### Selecting from point defects in crystals that contain selenium by change in volume per atom

This search looks through 12 point defects in crystals that contain selenium for a change in volume per atom of 0.7 %, within 0.1 %. I ran PBE+D3(BJ) calculations in VASP for one candidate after another.

I start from the distance to the site's neighbours of the candidates, which earlier calculations have already determined. The values are listed below.

\begin{tabular}{lrrr}
\hline
candidate & crystal structure & defect & mean distance to neighbours (Å) \\
\hline
TaSnSe4 & P-3m1 & 25\% As & 2.605 \\
PdTeSe & P3m1 & P-doped, cell of 36 atoms & 2.472 \\
Pt3Se5S & P3m1 & Sb-doped, cell of 36 atoms & 2.650 \\
GaIn3Se4 & P3m1 & Bi-doped, cell of 32 atoms & 2.933 \\
VMoSeS3 & P3m1 & Fe-doped, cell of 24 atoms & 2.291 \\
Mo4Te3SeS4 & P3m1 & 25\% Cl & 2.557 \\
W3MoSe4S4 & P-6m2 & As-doped, cell of 36 atoms & 2.537 \\
Sn3Se2S4 & P-3m1 & P-doped, cell of 36 atoms & 2.633 \\
TaWSe2S2 & P3m1 & 25\% Sb & 2.997 \\
BiSeI & Pnma & 12.5\% As & 2.817 \\
Pt4Te3Se5 & P3m1 & Cl-doped, cell of 36 atoms & 2.600 \\
Al2SeS & P-6m2 & Sb-doped, cell of 32 atoms & 2.682 \\
\hline
\end{tabular}

Earlier results for point defects in crystals that contain selenium show that those with a larger distance to the site's neighbours mostly have a larger change in volume per atom. I use this to guide the choice. Starting candidate: Fe-doped VMoSeS3, result −1.3 %. To bring the value up, I picked Cl-doped Pt4Te3Se5, with a larger distance to the site's neighbours (2.600 Å), and got −0.4 %. Linear estimate: distance to the site's neighbours of about 2.978 Å. Nearest remaining candidate: TaWSe2S2 with 25% Sb, 2.997 Å. Result: 0.7 %. With this result inside the tolerance, I have found the crystal, after three runs.